This section finds the biaxial strain in the (0001) plane that gives Ti2InC (P6_3/mmc) a mean nearest-neighbour distance of 2.349 Å, within 0.001 Å. All runs used PBEsol as implemented in the unnamed code. Only -1, 0, +1 and +2 % are available as settings for the runs.

A first calculation at +1 % yields 2.339 Å. It is known that stretching a crystal usually moves its atoms apart. The result so far was too low, so the next setting was +2 %. This gave 2.349 Å. The result is close enough to 2.349 Å, so no further runs were needed.